From 12 crystals that contain rhodium, a crystal with a mean nearest-neighbour distance of 2.5179 Å, within 0.0100 Å, is to be found. Candidates are calculated singly with PET-OMat-S in UPET.

Known values of the mean atomic mass for all candidates are as follows.

| candidate | structure | mean atomic mass (u) |
|---|---|---|
| Al2Rh | antifluorite | 52.29 |
| LaRhGe3 | I4mm | 91.94 |
| RhBi | NiAs type | 155.94 |
| MnRhBiAs | P3m1 | 110.44 |
| Al8PtRh2Ru | C2/m | 59.82 |
| Li4RhH4 | I4/m | 14.97 |
| Al2RhMo | P4/mmm | 63.21 |
| TiAl2Rh | Pmc2_1 | 51.19 |
| Y3ScRh4 | Im-3m | 90.41 |
| RhRu3 | P-6m2 | 101.53 |
| Al6Cu2Rh | C2/m | 43.54 |
| CuRh3 | Pmmm | 93.07 |

Among crystals that contain rhodium, a higher mean atomic mass has mostly been found together with a larger mean nearest-neighbour distance in earlier calculations, and the search is guided accordingly.

RhRu3 is calculated first, giving 2.6484 Å.

This is too high, so a crystal with a lower mean atomic mass is taken next: Y3ScRh4, with 90.41 u. It gives 2.9317 Å.

Y3ScRh4 does not follow the rule of thumb, as its result moved away from the target. The mean atomic mass thus does not account for everything, and the search is continued. Since the value is too high, Al6Cu2Rh is calculated next for its lower mean atomic mass of 43.54 u. The result is 2.5140 Å.

This crystal is therefore the one that was sought, and the search ends.